This search targets an ionisation energy of 4.4 eV (within 0.2 eV) among 11 films that contain bismuth. I calculate candidates one by one with PBEsol in Quantum ESPRESSO 7.5. From earlier calculations, I have the following values of band gap for the candidates.

| candidate | crystal structure | film | band gap (eV) |
|---|---|---|---|
| Sc2BiBrO4(101) | – | 7 Å, O at the surface | 2.831 |
| Ba2Bi2Se3O2(010) | C2/m | 8.3 Å | 1.471 |
| AlBBiAs(11-20) | R3m | 3.9 Å | 1.053 |
| BiF3(010) | Pnma | 7.2 Å | 4.467 |
| KMg3In2Bi3(100) | – | 7 Å, In at the surface | 0.153 |
| CsBiF6(11-20) | R-3 | 12.0 Å | 3.090 |
| Ba2TaBiO6(010) | C2/m | 6.0 Å | 2.953 |
| Al2Ga4BiSbP4(11-20) | – | 8 Å, Bi at the surface | 0.801 |
| BiVO4(110) | I4_1/amd | 5.2 Å | 3.236 |
| BiSeCl(001) | Pnma | 7.5 Å | 1.770 |
| Y2ScBiN4(11-20) | – | 8 Å, Bi at the surface | 1.261 |

In earlier results for films that contain bismuth, candidates with a larger band gap mostly showed a higher ionisation energy. I choose the next candidate accordingly. The first candidate is AlBBiAs(11-20), for which I obtain 5.0 eV. Too high. A crystal with a smaller band gap comes next, namely Al2Ga4BiSbP4(11-20) at 0.801 eV, which gives 4.8 eV. The value lies above the target, so I select KMg3In2Bi3(100), with a smaller band gap of 0.153 eV. I find 4.5 eV. This crystal matches the target of 4.4 eV within the tolerance, so it is the one I was looking for. The search took three runs.